Which of 10 crystals that contain aluminium has a mean nearest-neighbour distance of 2.1106 Å, within 0.0200 Å? To answer this, I calculated the mean nearest-neighbour distance of one candidate after another with PBEsol in Quantum ESPRESSO. Each candidate's mean atomic mass is known in advance, as shown in the table below.

```
candidate           mean atomic mass (u)
Al3AsP2 (I-4m2)                    36.30
AlIn2Sb2N (Imm2)                   85.69
YSc2Al2N5 (I4mm)                   30.28
TiNbAlC (P3m1)                     44.94
Sc4AlGaN6 (P4/mmm)                 30.05
Li3AlGa2S5O (Cm)                   30.30
Al2GaBSb4 (Pmm2)                   77.69
Al6NiRh2Ru3 (Cmmm)                 60.80
AlSbP2Cl2 (P2/m)                   46.93
Al2GaIn5Se8 (C2)                   83.10
```

In earlier results for crystals that contain aluminium, the ones whose mean atomic mass is higher mostly have a mean nearest-neighbour distance that is larger. This trend, which I apply only within crystals that contain aluminium, guided the choice. The first candidate is AlIn2Sb2N, whose mean nearest-neighbour distance comes out as 2.4094 Å. To bring the result down, I turned to TiNbAlC, which has a lower mean atomic mass of 44.94 u. Its result is 2.3071 Å. Because this is too high, I picked Sc4AlGaN6 next, with a lower mean atomic mass (30.05 u). The calculation yields 2.1232 Å. That is within the tolerance of the target, and I stopped the search at this crystal.